Calculations with PET-OMAD-S in UPET were used to find at which pressure the volume per atom of ScAl2Ga2N5 (R3m) came to 11.26 Å³, within 0.03 Å³. Runs were possible only at 0, 2.5, 5 and 10 GPa.

A first run was made at 0 GPa, giving 11.57 Å³. At this point the result was too high. It is known that pressure lowers the volume per atom, so the search moved to 5 GPa. This gave 11.26 Å³. This met the target within the tolerance. In all, two runs were made.